Which of 10 films with (001) faces has an electron affinity of 3.573 eV, within 0.100 eV? The electron affinity is calculated with HSE06 in VASP, one candidate at a time. Structures used here were relaxed beforehand with r2SCAN.

Known values of the band gap, from earlier calculations, for each candidate:

| candidate | crystal structure | film | band gap (eV) |
|---|---|---|---|
| PbO2(001) | rutile | 6.8 Å | 1.27 |
| BaCeO3(001) | Pnma | 12.4 Å | 4.05 |
| SnSe(001) | rock salt | 6.0 Å | 1.47 |
| GeO2(001) | P4_12_12 | 5.4 Å | 3.95 |
| CdO(001) | rock salt | 14.1 Å | 0.95 |
| ZrTiO4(001) | C2/m | 7.2 Å | 4.48 |
| MgH2(001) | rutile | 4.5 Å | 4.13 |
| ScNbO4(001) | P2/c | 5.1 Å | 4.33 |
| Li2TiF6(001) | P4_2/mnm | 18.1 Å | 6.70 |
| GeSn(001) | Pmma | 6.2 Å, H-capped | 1.38 |

Among films with (001) faces, earlier results show that a larger band gap mostly goes with a smaller electron affinity, and the choice follows this. The first candidate is ZrTiO4(001), and its electron affinity comes out as 2.727 eV. Since the result falls short of the target, GeO2(001) follows, with a smaller band gap of 3.95 eV, and yields 5.279 eV. From the last two results, a straight line points to a band gap near 4.30 eV. Running ScNbO4(001), at 4.33 eV, gives 3.511 eV. The search ends here, after three runs: this crystal meets the target, 3.573 eV.